Calculations with PET-MAD-S 1.6 in UPET 0.3.1 were used to find the biaxial strain in the (100) plane at which Si5GeN8 (Pm) has a mean nearest-neighbour distance of 1.7210 Å, within 0.0010 Å. Calculations are restricted to the settings -3.6, -2.4, -1.2 and 0 %, and no others can be run.

First, a run at 0 % was made, giving 1.7367 Å.

It is known that stretching a crystal usually moves its atoms apart. With the current value too high, the search was therefore moved to −1.2 %, where 1.7294 Å was found.

A linear estimate from the last two runs puts the target at about −2.6 %, so the nearest setting available, −2.4 %, was used next. It gave 1.7203 Å.

With this result the target of 1.7210 Å is reached within the tolerance, and the search was ended after three runs.